**Adjusting the biaxial strain in the (100) plane to obtain a target volume per atom for Zr2SiGeO8 (P-4m2)**

To locate the biaxial strain in the (100) plane giving a volume per atom of 24.250 Å³ (within 0.040 Å³) for Zr2SiGeO8 (P-4m2), a series of PBEsol calculations was run in VASP. The grid of settings comprised -1.5, 0, +1.5 and +3 % only.

The initial setting was 0 %, giving 24.480 Å³.

Because stretching a crystal usually gives it more volume, and the result up to that point was too high, -1.5 % was chosen next. It gave 24.232 Å³.

This agreed with the target of 24.250 Å³ within the tolerance, and no more runs were needed after two runs.

An interpolation of the results indicated that exactly 24.250 Å³ would be obtained at roughly -1.39 %.